The biaxial strain in the (100) plane is varied until the volume per atom of FeSbO2F2 (C2/c) comes to 12.87 Å³, within 0.03 Å³. The runs use r2SCAN in VASP 6.6.1. A run can be set up at -1, 0, +1 and +2 %, but not at any other setting.

The first setting is 0 %, and it gives 13.11 Å³. So far the result is too high. It is known that stretching a crystal usually gives it more volume. This points to −1 % as the next setting, which gives 12.89 Å³. That meets the target within the tolerance, so the search finishes with two runs.